## Finding the share of Zr replaced by Ti that gives Zr4HfN5 (Immm) the wanted mean nearest-neighbour distance

Using PET-MAD-S 1.6 in UPET 0.3.1, I searched for the share of Zr replaced by Ti at which the mean nearest-neighbour distance of Zr4HfN5 (Immm) equals 2.16 Å, within a tolerance of 0.01 Å. As it stands, we can compute results at 0, 25, 50, 75 and 100 % and at no other settings.

The calculation at 100 %, the first of the series, gave 2.12 Å.

75 % was tried next, because the first run, made at the end of the range of settings, gave a value that was too low and left candidates on one side only. It gave 2.16 Å. With this result the target is met within the tolerance, after two runs.